Screening crystals that contain silver for a chosen density

The task is to find, among 11 crystals that contain silver, a crystal with a density of 11.9 g/cm³, give or take 0.3 g/cm³. We compute the candidates one by one with PET-MAD-S 1.6 in UPET 0.3.1.

We already have the mean atomic mass for each crystal, listed below.

| candidate | structure | mean atomic mass (u) |
|---|---|---|
| La2MgInAg4 | P4/mmm | 106.05 |
| Al3Ag | Cu3Au type | 47.20 |
| Ca3Ag3AsP2 | P-62m | 64.52 |
| Li2Ag3Au3 | P-6m2 | 116.05 |
| Mg2AlAgS4 | I-4 | 38.96 |
| InAgAu2 | F-43m | 154.16 |
| BeAgSb | P6_3mc | 79.55 |
| TiAg3 | Imm2 | 92.87 |
| MgAgAuSn | F-43m | 111.96 |
| Li7AgAuN3 | R3m | 32.95 |
| CsKAgSbCl6 | P4/nmm | 61.43 |

For crystals that contain silver, those with a higher mean atomic mass mostly have a higher density. We use this to choose the next candidate.

We calculate CsKAgSbCl6 first and get 3.4 g/cm³.

This is too low, so we pick a crystal with a higher mean atomic mass: InAgAu2, at 154.16 u. It gives 13.8 g/cm³.

This is too high, so we pick a crystal with a lower mean atomic mass: Li2Ag3Au3, at 116.05 u. It gives 11.7 g/cm³.

This crystal fits, and the search is done after three runs.